The aim is to find the thickness of a film with (10-10) faces at which the band gap of ZnTe (wurtzite) reaches 1.68 eV, within 0.03 eV. Calculations with PBEsol in Quantum ESPRESSO are used to answer this. Because the runs were restricted to 3.7, 7.4, 11.1 and 14.8 Å, intermediate settings are not considered here.

For the first run, at 14.8 Å, the value obtained is 1.58 eV. Because the opening run at the extreme end of the range already produced a value below the target, the search could move in one direction only. At 7.4 Å the result was 1.77 eV. The target lies between the results at 7.4 Å and 14.8 Å, so the next run is made at 11.1 Å, between the two. It gives 1.67 eV. That value is acceptable, and the search is complete.